For IrRu3 (P-3m1), the biaxial strain in the (11-20) plane is varied until the mean nearest-neighbour distance comes to 2.6300 Å within 0.0040 Å, with each run calculated by PBEsol in VASP 6.6.1. At present, the calculations can be carried out at -2, -1, 0, +1 and +2 % only.

The search begins at +1 %, which gives 2.6448 Å. So far the result is too high. It is known that stretching a crystal usually moves its atoms apart. Following this, the search moves to 0 % and obtains 2.6291 Å. That is close enough to 2.6300 Å, and the search stops after two runs.